I wanted to know at which share of Te replaced by S the density of FeTe2 (Pnnm) would come to 8.6 g/cm³, within 0.2 g/cm³. This was worked out with PBEsol calculations in VASP 6.6.1. We were able to run the calculations at 0, 25, 50, 75 and 100 % and at no other settings.

The first setting tried was 75 %, and the result was 6.2 g/cm³. The value was below the target. Since one run could not show the direction, a second run was made at 50 %, which gave 7.2 g/cm³. A straight line through the last two runs reached the target at about 15 %. The nearest available setting was 25 %, which gave 7.8 g/cm³. The last step had gone in the right direction but not far enough, so the next run was at 0 %, further on. This gave 8.5 g/cm³. This result was close enough to the target of 8.6 g/cm³, and the search was stopped after four runs.